We want the density of Mg4CoNiIr10B4 (P4/m) to equal 14.453 g/cm³, within 0.020 g/cm³. The setting we vary is the biaxial strain in the (001) plane. Each run is a MACE-MPA-0 calculation in MACE. Keep in mind that only a few settings are available. They are -3.6, -2.4, -1.2 and 0 %.

Our starting point is 0 %. There the calculation gives 14.097 g/cm³. The current value is too low. Here the physics helps, since stretching a crystal usually lowers its density. The next setting is therefore -2.4 %. It gives 14.457 g/cm³. This is within the tolerance. So the search stops here. Interpolating between our results gives a more precise estimate. The value 14.453 g/cm³ would be reached at roughly -2.37 %.